The aim is to find, among 9 crystals of space group R-3m, one with a density of 4.56 g/cm³, to within 0.10 g/cm³. Candidates are calculated one after another with PBE, using GPAW. Below, the candidates are listed with their known mean atomic masses.

```
candidate	mean atomic mass (u)
HfNbGe2	104.16
TiCu	55.71
In2SeN	80.65
AlCu2Ag	65.49
Zr3Ge3N8	43.12
W3Mo	161.87
TlBiTe2	167.14
BaGeF6	40.49
Hf5SiN8	73.76
```

Among crystals of space group R-3m, a higher mean atomic mass has mostly gone with a higher density in earlier results. The search uses this to pick candidates.

We start with W3Mo. Its density comes out as 16.77 g/cm³. Since the value lies above the target, we take Zr3Ge3N8, whose mean atomic mass is lower at 43.12 u. Its result is 5.92 g/cm³. That is above the target, so the next candidate has a lower mean atomic mass: BaGeF6, at 40.49 u. It gives 4.59 g/cm³. So this crystal meets the target 4.56 g/cm³, and no further candidates need to be checked.